### Band gap of RbKIBr (P4/mmm) as a function of biaxial strain in the (001) plane

At which biaxial strain in the (001) plane does the band gap of RbKIBr (P4/mmm) reach 6.19 eV, within 0.01 eV? G0W0@PBE calculations in ABINIT 10.8.3 answer this. The geometries were relaxed with PBE prior to these calculations. Calculations are available only at 0, +1.2, +2.4 and +3.6 %.

First run: 0 %, giving 6.23 eV. Because the first run, at the end of the range, gave too high a value, all remaining candidates lie on one side. The next is +2.4 %, with a result of 6.15 eV.

By linear estimate from the last two runs, the target lies near +1.2 %. The run at +1.2 %, the closest setting available, gives 6.19 eV. This value is close enough to 6.19 eV, so no further runs are needed. Total: three runs.

Below is a list of all runs, in the order in which they were made.

```
strain (%)  band gap (eV)
0                    6.23
2.4                  6.15
1.2                  6.19
```